# Finding the biaxial strain in the (001) plane that gives Ba2SnO4 (I4/mmm) a chosen band gap

Using DD-RSH-CAM in VASP, we search for the biaxial strain in the (001) plane at which the band gap of Ba2SnO4 (I4/mmm) comes to 5.89 eV, allowing a deviation of 0.02 eV. A relaxation with r2SCAN precedes these calculations and fixes the crystal structures. We can run the calculation only at -1.6, -0.8, 0, +0.8 and +1.6 %.

The first run, at 0 %, gives 5.73 eV. This value is too low, and one run does not tell us which way to go, so we add a second run at -0.8 %. It gives 5.81 eV. Drawing a straight line through the last two results, we expect the target at about -1.60 %. The nearest setting we can use is -1.6 %, which yields 5.89 eV. With this value inside the tolerance, the search stops. It takes three runs in all.